Searching among crystals of space group I4mm for a chosen shear modulus

In this example we have 11 crystals of space group I4mm and want to find one whose shear modulus is 43.25 GPa, within 3.00 GPa. The shear modulus is calculated for one candidate at a time, using PET-OMat-S in UPET. We can draw on earlier calculations here, since they give the mean nearest-neighbour distance of every candidate. The table that follows summarizes them.

```
candidate   mean nearest-neighbour distance (Å)
MnCoNi                                     2.43
GdCo2GeSn                                  2.53
SrAg2BiP                                   2.84
Al4CoNiPt2                                 2.54
AgAu5Pt6                                   2.82
CoCuPt                                     2.56
Li6VBr7Cl                                  2.66
Nb3ZnNi                                    2.72
CaGaNi2Si                                  2.47
Fe2NiPt2                                   2.51
Ti2Nb2VN5                                  2.12
```

We can let earlier results guide the search. Among crystals of space group I4mm, those with a larger mean nearest-neighbour distance have mostly shown a lower shear modulus. Our first choice is CoCuPt. Its shear modulus turns out to be 82.41 GPa. Since the result is too high, the next candidate should have a larger mean nearest-neighbour distance. AgAu5Pt6, at 2.82 Å, gives 28.42 GPa. From a linear estimate based on the last two results, the target lies at a mean nearest-neighbour distance of about 2.75 Å. Among those left, Nb3ZnNi is nearest (2.72 Å) and gives 44.79 GPa. So this is the crystal we were looking for, with a result close enough to 43.25 GPa. The search took three runs.